This section seeks the strain along [110] under uniaxial stress at which Cr3Ir (Pm-3n) attains a volume per atom of 12.21 Å³, to within 0.01 Å³, using r2SCAN as implemented in VASP 6.6.1. Calculations are available only at -1.6, -0.8, 0, +0.8 and +1.6 %, so the answer can be given only in terms of these settings.

The first run, at +1.6 %, gives 12.27 Å³.

The present value is too high. Given that stretching a crystal usually gives it more volume, the appropriate step is towards +0.8 %, and the run at that setting returned 12.24 Å³.

The last two runs, joined by a straight line, suggest that the target lies at about 0.00 %. The next run therefore uses 0 %, the nearest setting available, and gives 12.21 Å³.

This falls within the tolerance around the target of 12.21 Å³, so the search closes after three runs.